**Longitudinal speed of sound among crystals of space group Amm2 that contain platinum**

Which of these 14 crystals of space group Amm2 that contain platinum reaches a longitudinal speed of sound of 3.20 km/s? A miss of up to 0.10 km/s is allowed. We compute the longitudinal speed of sound of one candidate after another, using MACE-MPA-0 in MACE. From earlier calculations we have the mean nearest-neighbour distance of all candidates. The table lists them.

```
candidate     mean nearest-neighbour distance (Å)
PtWMoSi3                                    2.587
NiPt5SiGe3                                  2.481
Fe3NiPdPt                                   2.616
Mn2Cu4PtSnS8                                2.305
Ni2PtRu3Si3                                 2.334
Al3NiCuPt                                   2.518
Mn2Fe3Ni3Pt4                                2.618
TiFe3NiPt                                   2.589
Th2Al5Pt                                    2.787
La2Cd3Pt3                                   2.924
Ni3Pd2PtSi3                                 2.362
Pd5PtSi3                                    2.463
Pd3Pt2RuSi3                                 2.435
ScTiPt2                                     2.665
```

Among crystals of space group Amm2 that contain platinum, a larger mean nearest-neighbour distance mostly goes with a lower longitudinal speed of sound. We use this to choose the next candidate. Ni3Pd2PtSi3 comes first. Its longitudinal speed of sound is 5.21 km/s. Too high. The next candidate should have a larger mean nearest-neighbour distance. We take Th2Al5Pt (2.787 Å), which gives 4.25 km/s. This is above the target. Next comes La2Cd3Pt3, whose mean nearest-neighbour distance is larger: 2.924 Å. It gives 2.81 km/s. Consider where the search has led. The rule we followed, together with the results, puts the mean nearest-neighbour distance of the wanted crystal between 2.787 Å and 2.924 Å. We have no untried candidate in that range, so the search stops. Of all the results, that of La2Cd3Pt3 came nearest, at 2.81 km/s.